**The thickness of a film with (001) faces at which Fe2Ni (I4/mmm) has the wanted density of states near the Fermi level**

I looked for the thickness of a film with (001) faces at which the density of states near the Fermi level of Fe2Ni (I4/mmm) hits 0.86 states/eV per atom (tolerance 0.01 states/eV per atom), using PBE in FLEUR. Runs are only available at 5.6, 11.1, 16.7 and 22.2 Å.

Starting at 11.1 Å: 0.94 states/eV per atom.

Too high, but one run can't show which way to move. A second run at 22.2 Å: 0.87 states/eV per atom.

That meets the target of 0.86 states/eV per atom within the tolerance, so no further runs are needed.